The goal is a crystal with a Debye temperature of 368 K. A deviation of up to 30 K is accepted. There are 11 crystals that contain sodium to choose from. We calculate them one by one with PBEsol in Quantum ESPRESSO.

Each candidate is listed below with its known mean atomic mass.

| candidate | structure | mean atomic mass (u) |
|---|---|---|
| NaLiTe | P4/nmm | 53 |
| K3NaF4 | Pm-3m | 27 |
| Na2GaCoO4 | C2/m | 30 |
| NaLiAl2O4 | C2/m | 18 |
| Na2ICl | P4/mmm | 52 |
| KNa3F4 | Pm-3m | 23 |
| KNa3Br4 | Pm-3m | 53 |
| NaNbSe2 | P6_3/mmc | 68 |
| KNa3Cl4 | Pm-3m | 31 |
| NaBO2 | I-42d | 16 |
| Na4HF3 | Pm-3m | 19 |

In earlier results for crystals that contain sodium, the mean atomic mass and the Debye temperature mostly move in opposite directions. A higher mean atomic mass thus points to a lower Debye temperature. This guides the choice.

The first candidate is Na4HF3. Its Debye temperature comes out at 482 K. The value exceeds the target. A higher mean atomic mass is called for. K3NaF4 has 27 u and gives 355 K. This meets the target of 368 K, so the search ends here.